Our target is a density of states near the Fermi level of 2.222 states/eV per atom for ErGa3 (Cu3Au type), within 0.007 states/eV per atom, and the setting to vary is the pressure. Each run is a PBEsol calculation in VASP. Only certain settings are open to the calculations here, namely 0, 5, 10 and 15 GPa.

Starting at 0 GPa, we obtain 2.322 states/eV per atom.

The search began at an extreme setting, and the result came out too high. That leaves settings on one side only. Trying 10 GPa next gives 2.219 states/eV per atom.

That lies within the tolerance, and no further runs are needed.